The question is at which share of Cl replaced by Br the band gap of ZrCl4 (P2/c) reaches 3.23 eV, within 0.04 eV. Calculations with TPSS in Quantum ESPRESSO provide the answer. Before the calculations, the structures were relaxed with PBE+D3(BJ). Calculations are available only at 0, 37.5, 62.5, 87.5 and 100 %, so the search is confined to these settings.

The first calculation, at 62.5 %, gives 2.93 eV. This is too low, and a single run does not show in which direction to move, so a second calculation is made at 100 %. It gives 2.87 eV. The previous step went the wrong way, so the setting was moved in the opposite direction, to 37.5 %, where the value is 3.22 eV. That result falls within the tolerance, which brought the search to an end.

In the table below, the runs described above appear in the sequence in which they were performed.

```
share replaced (%)  band gap (eV)
62.5                         2.93
100                          2.87
37.5                         3.22
```